# Searching crystals of space group R-3m for a wanted maximum zone-centre phonon frequency without LO shift

Out of 12 crystals of space group R-3m, which one has a maximum zone-centre phonon frequency without LO shift of 273.29 cm⁻¹ (within 20.00 cm⁻¹)? To find out, we calculated the maximum zone-centre phonon frequency without LO shift for the candidates one after the other, using r2SCAN in VASP.

We start from the volumes per atom of the candidates, which were calculated before:

```
candidate	volume per atom (Å³)
KYO2	16.040
Au	17.596
YGaN2	11.977
ZrRuN2	10.642
TaVO4	9.801
LuTaO4	11.020
K2Sn2O3	21.296
CsBiF4	19.803
K4HgAs2	38.120
YTlS2	26.212
TlBiTe2	35.681
Sr2NCl	23.097
```

Earlier results for crystals of space group R-3m show that those with a larger volume per atom mostly have a lower maximum zone-centre phonon frequency without LO shift. We used this to guide which candidate to try.

First we calculated Sr2NCl: 394.09 cm⁻¹. The result is too high. YTlS2, with a volume per atom of 26.212 Å³, is a candidate with a larger volume per atom, and it gives 271.48 cm⁻¹. This matches 273.29 cm⁻¹ within the tolerance, so the search is over.